The question is at which pressure the lattice parameter a of Ti5Se4 (I4/m) reaches 9.41 Å, within 0.01 Å. I answered it with SOGGA calculations in VASP. We can run the calculations at 0, 2.5, 5 and 7.5 GPa and at no other setting.

The first run, at 7.5 GPa, gives 9.35 Å. So far the value is too low. The next setting follows from the fact that pressure usually shortens the lattice parameters, which points to 2.5 GPa. Its result is 9.48 Å. The straight line through the two most recent points crosses the target at about 5.2 GPa. Running at 5 GPa, the nearest option, gives 9.41 Å. That is within the tolerance, so the search stops here.

All runs mentioned so far are collected below in the order they were run.

\begin{tabular}{lr}
\hline
pressure (GPa) & a (Å) \\
\hline
7.5 & 9.35 \\
2.5 & 9.48 \\
5 & 9.41 \\
\hline
\end{tabular}